This search looks among 11 crystals that contain tantalum for one whose bulk modulus equals 124.9 GPa, within 6.0 GPa. Candidates are calculated one after the other with PET-OMat-S in UPET.

Earlier calculations provide the volume per atom for every candidate, as shown in the following table.

| candidate | structure | volume per atom (Å³) |
|---|---|---|
| TiTaAl9W | Fmm2 | 15.60 |
| HfTa2NbN4 | Pmm2 | 11.19 |
| Ta6C5 | C2/m | 12.13 |
| ZrTa2Nb2N5 | R-3m | 11.16 |
| TaAs | WC type | 17.63 |
| Ta2CoCu | P4/mmm | 14.63 |
| TaAlSiC | R3m | 13.41 |
| TiTaSi3Ge | C2 | 14.89 |
| Ta6AlSiC4 | P-6m2 | 13.18 |
| Ti2TaNbSi2Ge2 | Pmm2 | 16.01 |
| TaNbGa6 | Cmme | 16.07 |

Earlier results for crystals that contain tantalum show that those with a larger volume per atom mostly have a lower bulk modulus. The next candidate is chosen with this in mind. The search begins with TaAlSiC, which gives 160.5 GPa. Since the value is too high, a candidate with a larger volume per atom is chosen next. This is Ta2CoCu, whose volume per atom is 14.63 Å³, and its result is 189.0 GPa. Contrary to the rule of thumb, Ta2CoCu lies further from the target than the previous candidate. This shows that the volume per atom is not the only factor, and the search goes on. To bring the value down, the next candidate should have a larger volume per atom. The choice is Ti2TaNbSi2Ge2, at 16.01 Å³, which gives 143.1 GPa. The last two results, joined by a straight line, meet the target at a volume per atom of about 16.56 Å³. Of the remaining crystals, TaNbGa6 (16.07 Å³) is closest. It gives 124.4 GPa. This value matches 124.9 GPa within the tolerance, so this crystal is the one that was looked for.